### Tuning the ionisation energy of SnC (wurtzite) through the thickness of a hydrogen-capped film with (11-20) faces

The thickness of a hydrogen-capped film with (11-20) faces is varied until the ionisation energy of SnC (wurtzite) lies within 0.020 eV of 4.629 eV. The ionisation energy is obtained with PBEsol in VASP. Only the settings 5.3, 7.1, 8.9 and 10.7 Å are available for calculation.

The search starts at 5.3 Å, which gives 5.000 eV. At the starting setting, which lies at one end of the range, the value came out too high. All remaining candidates lie on one side of this setting. Of these, 7.1 Å was run next. Its result is 4.764 eV.

The change was in the right direction but too small. A run further on, at 8.9 Å, gives 4.623 eV. This is within the tolerance. The search is complete.